We have 12 crystals that contain barium and want one whose formation energy is −2.7946 eV/atom, give or take 0.0900 eV/atom. The formation energy is calculated with VASP at the LDA level, one crystal at a time.

The table below lists the volume per atom of each candidate, taken from earlier calculations.

| candidate | structure | volume per atom (Å³) |
|---|---|---|
| BaNaTi2O6 | P4/mmm | 11.76 |
| BaCaHf2O6 | Fm-3m | 13.58 |
| Ba2LiLaTi4O12 | I4/mmm | 11.70 |
| Ba2LaTaO6 | C2/m | 15.49 |
| BaSr2Sn3O9 | P4/mmm | 13.37 |
| Ba6GeSnO2 | Fm-3m | 29.59 |
| Ba6Na2TaBiO12 | R-3 | 16.37 |
| Ba6GeSnO2 | P4/mmm | 30.26 |
| BaSrHf2O6 | Fm-3m | 13.70 |
| Ba2TaBiO6 | Fm-3m | 15.41 |
| BaCl2 | Pnma | 26.92 |
| Ba2TiSbS6 | P-3m1 | 23.21 |

We can use earlier results for crystals that contain barium here: those with a larger volume per atom mostly have a higher formation energy, so this guides the choice.

We start with BaCaHf2O6, whose formation energy comes out as −3.7083 eV/atom.

The result is below the target, so the next candidate should have a larger volume per atom. We choose Ba2TiSbS6, with 23.21 Å³, and get −1.3897 eV/atom.

A linear estimate from the last two results suggests a volume per atom of about 17.37 Å³. Among those left, Ba6Na2TaBiO12 is nearest at 16.37 Å³. Its result is −2.7372 eV/atom.

That falls within the tolerance, so the search among the crystals is complete.